### Selecting from crystals that contain nitrogen by band gap

The task is to find which of 11 crystals that contain nitrogen has a band gap of 2.053 eV, within 0.090 eV. The band gap is calculated for one candidate at a time with PBE+D3(BJ) in CP2K 2026.2. We did not relax the structures with the same method: that step was done with PBE. We already have the mean atomic mass for all candidates, as listed here.

```
candidate    structure  mean atomic mass (u)
SiGe5N8           R-3m                    36
AlGa2N3             Cm                    35
BaSrZn2N2F2       P4mm                    53
GaInN2          Pmn2_1                    53
ZnSnN2          Pca2_1                    53
Al2Ga6P7N           Pm                    44
Cs2Zn3SeN2      P6/mmm                    71
AlGa5N6             Cm                    38
AlGaSbN             Cm                    58
Si2GeN4         spinel                    26
GaInAsN            R3m                    68
```

In earlier results for crystals that contain nitrogen, the band gap has mostly been smaller where the mean atomic mass is higher, so the mean atomic mass serves as a guide for picking candidates.

For the first candidate, GaInAsN, the calculation gives 0.000 eV. Since the value is too low, we pick Al2Ga6P7N, whose mean atomic mass is lower at 44 u. The calculation gives 0.737 eV. That is too low, so the next candidate has a lower mean atomic mass: Si2GeN4, with 26 u. It gives 3.038 eV. Drawing a straight line through the last two results, we expect the target near a mean atomic mass of 34 u. The closest remaining candidate is AlGa2N3 at 35 u, which gives 2.217 eV. The result is above the target. We move to a crystal with a higher mean atomic mass, AlGa5N6 at 38 u, and obtain 2.053 eV. This crystal therefore meets the target of 2.053 eV, and the search is complete after five runs.